### TiSiO4 (F-43m): locating a target band gap as a function of pressure

For TiSiO4 (F-43m), the pressure yielding a band gap of 4.357 eV to within 0.010 eV is sought. PBEsol calculations with VASP 6.6.1 are used for this purpose. Calculations were restricted to 0, 1.5, 3 and 6 GPa.

The search is started at 0 GPa, where 4.095 eV is obtained. The value from the first run at an extreme setting was found to be too low, which left settings on one side only. 3 GPa was taken next and gave 4.232 eV. Linear estimation based on the last two runs gives a setting of about 5.7 GPa. The run at 6 GPa, the closest available, results in 4.357 eV. The tolerance is therefore satisfied, and the search was completed after three runs.